# Setting the strain normal to the plane of MnTeO (I-4m2) through the biaxial strain in the (001) plane

For MnTeO (I-4m2), the aim is to find the biaxial strain in the (001) plane at which the strain normal to the plane becomes −2.03 %, within 0.20 %. This was done with PBEsol, using VASP. Keep in mind that we can run it at -2, -1, +1 and +2 %, and at no other setting.

The first run, at +1 %, gave −1.02 %.

The value so far is too high. Since a crystal that is stretched in a plane usually gets thinner across it, the next setting belongs on the side that corrects this, so I tried +2 %, which gives −2.15 %. That meets the target within the tolerance, so there was no need to go further. In all, the search used two runs.